Searching among crystals that contain aluminium for a target density of states near the Fermi level

Among 11 crystals that contain aluminium, one is sought with a density of states near the Fermi level of 1.650 states/eV per atom, within 0.010 states/eV per atom. Since each density of states near the Fermi level must be calculated with r2SCAN+D3(BJ) in VASP, the candidates are taken one by one. The calculations use structures that had previously been relaxed with PBEsol.

For all candidates, the mean atomic mass is known in advance:

| candidate | structure | mean atomic mass (u) |
|---|---|---|
| Al3Sb2N | I-4m2 | 56.4 |
| AlInSbN | P3m1 | 69.4 |
| AlIn | R-3m | 70.9 |
| AlGaPN | Pm | 35.4 |
| NdAlAu | P6_3/mmc | 122.7 |
| AlAuTe2 | P3m1 | 119.8 |
| AlCuAg2 | I-4m2 | 76.6 |
| AlGaCu6 | Pmm2 | 59.7 |
| AlBiAsP | P3m1 | 85.5 |
| LiAlSi | P4/nmm | 20.7 |
| AlAg | R-3m | 67.4 |

In earlier results for crystals that contain aluminium, the mean atomic mass and the density of states near the Fermi level mostly rise together: a higher mean atomic mass goes with a higher density of states near the Fermi level. This is used to select the next candidate.

Starting with Al3Sb2N, the density of states near the Fermi level is found to be 0.101 states/eV per atom.

The value is below the target, which points to a higher mean atomic mass. Accordingly, NdAlAu (mean atomic mass 122.7 u) is calculated and gives 1.652 states/eV per atom.

With this value the target of 1.650 states/eV per atom is met within the tolerance, and this crystal is taken as the one sought.